### A crystal with a target band gap among crystals that contain silver

Which of 8 crystals that contain silver has a band gap of 0.332 eV, within 0.050 eV? I worked through them one at a time with PBE+D3 calculations in CP2K 2026.2. For the structures I used PBE relaxations done in advance, with a different method from the one used here.

Here are the candidates with their known mean atomic mass:

| candidate | structure | mean atomic mass (u) |
|---|---|---|
| K4NaAgCl6 | Cmmm | 42 |
| Ag4I3Cl | Pm-3m | 106 |
| KAg3Se2 | C2/m | 87 |
| CuAgS2 | P2_1/c | 59 |
| Ag2Hg2BrCl3 | Pmm2 | 100 |
| KNaAg2Se2 | Cm | 73 |
| Ag8SbAs3 | Amm2 | 101 |
| AgPS3 | C2/m | 47 |

In earlier results for crystals that contain silver, the ones with a higher mean atomic mass mostly had a smaller band gap, which is what I used here.

1. For Ag8SbAs3, my first candidate, the band gap is 0.000 eV.
2. The value is too low, so Ag2Hg2BrCl3 is tried next for its lower mean atomic mass of 100 u. It gives 0.000 eV.
3. To bring the value up, KAg3Se2 is chosen for its lower mean atomic mass (87 u). Result: 0.000 eV.
4. That is too low. The next candidate has a lower mean atomic mass. It is KNaAg2Se2, at 73 u, and it gives 0.477 eV.

So the search ends without a result this time. Given what I've computed and the rule I followed, a mean atomic mass between 73 u and 87 u is what I'd need, but there's no untried candidate left in that range. The value that came closest was that of KNaAg2Se2, 0.477 eV, and that was after four runs.